The task is to find the strain along [110] under uniaxial stress giving Li3Sb (Fm-3m) a Debye temperature of 360.40 K, to within 0.90 K. Runs are done with PBEsol in Quantum ESPRESSO 7.5. Only the settings -1.6, -0.8, +0.8 and +1.6 % are available for runs.

We start at -0.8 % and obtain 362.74 K. The value is too high. With one run the direction is unknown, so we try +1.6 %, which gives 355.89 K. The target lies between the results at -0.8 % and +1.6 %, so the next run is at +0.8 %, between them. It gives 358.16 K. The target of 360.40 K lies between the results for -0.8 % and +0.8 %, which are neighbouring settings, but neither result is within tolerance. The closest is +0.8 %, with 358.16 K. A straight line between the two results reaches the target at about +0.02 %.

The table lists every run above in the order it was made.

\begin{tabular}{lr}
\hline
strain (\%) & elastic Debye temperature (K) \\
\hline
-0.8 & 362.74 \\
1.6 & 355.89 \\
0.8 & 358.16 \\
\hline
\end{tabular}